Using PBEsol in VASP 6.6.1, we search for the biaxial strain in the (001) plane at which the density of Co3RuSi8 (Cmmm) equals 5.39 g/cm³ to within 0.01 g/cm³. Here the choice is limited: a run can be performed at -2.25, -1.5, -0.75 and 0 %, and at no other setting.

We begin at 0 %, where the calculation yields 5.32 g/cm³.

To correct a value that is too low, we use the fact that stretching a crystal usually lowers its density. It points to -0.75 % as the next setting, for which we find 5.36 g/cm³.

The straight line through the two most recent runs crosses the target at about -1.31 %. Taking the closest available setting, -1.5 %, we find 5.39 g/cm³.

The result therefore lies close enough to the target of 5.39 g/cm³, and we stop after three runs.